This study searches for the strain along [010] under uniaxial stress that brings the transverse strain of RbAgAu6S4 (Cm) to -0.453 %, to within 0.050 %, using PBE calculations in GPAW. Runs can be performed at -2, -1, +1 and +2 %, and at no settings in between.

At -1 %, the first calculation gives a value of 0.235 %. At this point the result is too high. It is known that a crystal that is stretched in one direction usually shrinks across it. This points the search toward +1 %, where the value is -0.240 %. According to a straight line through the previous two runs, the target lies at about +1.9 %. At +2 %, the setting closest to this, the calculation gives -0.481 %. The value is close enough to the target, and the search ends after three runs.